Target: formation energy of -0.3272 eV/atom (tolerance 0.0800 eV/atom). Candidates: 10 crystals that contain titanium. Method: MACE-MPA-0, MACE, one candidate per run.

For each candidate, the mean nearest-neighbour distance from earlier calculations is listed below.

```
candidate   structure  mean nearest-neighbour distance (Å)
ZrTiSe4          Cmmm                                2.581
Ti4Al2CN        P-3m1                                2.278
TiAlRuBiO6         R3                                1.975
ZrTiSi2          Pmm2                                2.651
Mg4TiSiO8       F-43m                                1.853
Ti2Ta            Cmcm                                2.778
TiNb3Al12       Im-3m                                2.811
TiGeO3            R-3                                1.940
Ti4NbN5        I4/mmm                                2.088
HfTiC            Cmmm                                2.179
```

In earlier results for crystals that contain titanium, mean nearest-neighbour distance and formation energy mostly rise together: a larger mean nearest-neighbour distance means a higher formation energy. This informs which candidate is tried.

Candidate 1: Ti4NbN5, result -1.6136 eV/atom.

Since the value is below the target, ZrTiSe4 is chosen for its larger mean nearest-neighbour distance (2.581 Å). Result: -1.0670 eV/atom.

The value is too low. TiNb3Al12, whose mean nearest-neighbour distance is larger at 2.811 Å, is calculated next and gives -0.3034 eV/atom.

This is the crystal being searched for, and the search ends.